Finding a target maximum gap near the Fermi level among bromine-doped crystals

Among 12 bromine-doped crystals, a maximum gap near the Fermi level of 1.04 eV (tolerance 0.10 eV) is sought. Each candidate is calculated in turn with PBE using GPAW. From earlier calculations, the distance to the site's neighbours values are as follows.

```
candidate,crystal structure,defect,mean distance to neighbours (Å)
GaTe,–,"Br-doped, sheet, cell of 36 atoms",2.7272
GeSnTeSe,R3m,"Br-doped, cell of 28 atoms",3.0220
ZnCd3S4,P-43m,"Br-doped, cell of 32 atoms",2.8506
Be4Se3S,P-43m,"Br-doped, cell of 32 atoms",2.4892
LiGaS2,I-42d,"Br-doped, cell of 32 atoms",2.6233
GeSe,–,"Br-doped, sheet, cell of 36 atoms",2.9226
SnBiSbS4,–,"Br-doped, sheet, cell of 28 atoms",3.1120
HfSnS4,Imma,"Br-doped, cell of 24 atoms",2.9185
Zn3CdS4,P3m1,"Br-doped, cell of 32 atoms",2.7644
CsRbCl2O6,R3m,"Br-doped, cell of 30 atoms",1.7031
SrI2,Pnma,"Br-doped, cell of 24 atoms",3.1363
Bi3SbTe6,–,"Br-doped, sheet, cell of 20 atoms",3.2990
```

The choice follows a trend seen in earlier results for bromine-doped crystals: where the distance to the site's neighbours is larger, the maximum gap near the Fermi level is mostly smaller.

First calculated: Br-doped Zn3CdS4, at 1.47 eV. Too high. The next choice is Br-doped HfSnS4, whose distance to the site's neighbours is larger at 2.9185 Å. It yields 0.40 eV. The straight line through the last two results reaches the target at a distance to the site's neighbours of about 2.8263 Å, and Br-doped ZnCd3S4 (2.8506 Å) is closest among those left. It gives 1.14 eV. This is the crystal that was looked for, after three runs.